Goal: the shear strain between [010] and [001] where SiGe (Cm)'s band gap comes to 0.37 eV, within 0.02 eV. Calculations are done with PBE in VASP 6.6.1. We can run the calculation at 0, +1.5, +3 and +4.5 % only.

Start at 0 %. The result is 0.57 eV.

The first run sat at an end of the range. Its value was too high. So only the settings on one side are left. We try +3 % next and get 0.38 eV.

The run at +3 % gives 0.38 eV, which meets the target of 0.37 eV.